I ask at which strain along [0001] under uniaxial stress the uniaxial stress of V3W4N7 (P3m1) reaches −12.19 GPa, within 1.00 GPa, and answer it with PBEsol calculations in the unnamed code. For this question I am restricted to runs at -1.6, -0.8, +0.8 and +1.6 %.

I start at +0.8 % and obtain 5.94 GPa.

I next try −1.6 %, because the current value is too high and more stretching needs more tensile stress. The run gives −12.10 GPa. With this value inside the tolerance, the search is complete after two runs.